**Tuning the density of HfTi3Se5O3 (Pmm2) by pressure**

At which pressure does the density of HfTi3Se5O3 (Pmm2) come to 5.87 g/cm³, within 0.03 g/cm³? Calculations with PBEsol in the unnamed code answer this. Runs are available only at the following settings: 0, 3, 6 and 9 GPa.

The first calculation is done at 0 GPa and comes out at 5.67 g/cm³. At this point the value is too low. We know that pressure raises the density. Following that, the next choice is 3 GPa, and the result is 5.86 g/cm³. This result is close enough to the target of 5.87 g/cm³, and the search stops after two runs.